## Adjusting the biaxial strain in the (111) plane to reach a set volume per atom in Ir (fcc)

The aim was to find the biaxial strain in the (111) plane for which Ir (fcc) has a volume per atom of 15.402 Å³, to a tolerance of 0.020 Å³. Calculations were carried out with GFN1-xTB in tblite 0.8.0. Runs are available at -0.75, 0, +0.75 and +1.5 % and at no other settings.

An initial calculation at 0 % returned 15.258 Å³. It is known that stretching a crystal usually gives it more volume. With the current value too low, the search moved to +1.5 %, where the result was 15.542 Å³. A straight line through the last two points reaches the target at about +0.76 %. The nearest available setting is +0.75 %, which gave 15.396 Å³. The result is within the tolerance, and no further runs were needed. In total the search took three runs.